This section describes how I searched for the biaxial strain in the (010) plane at which the volume per atom of Al3In5N8 (C2/m) equals 11.319 Å³ within 0.010 Å³, with calculations at the SevenNet-l3i5 level in SevenNet. Only -0.5, 0, +0.5 and +1 % can be used as settings.

I started at 0 %, which gives 11.394 Å³. I found the value to be too high. As stretching a crystal usually gives it more volume, the next setting to try was -0.5 %, and it gave 11.325 Å³. This is within the tolerance of the target, so I stopped the search here.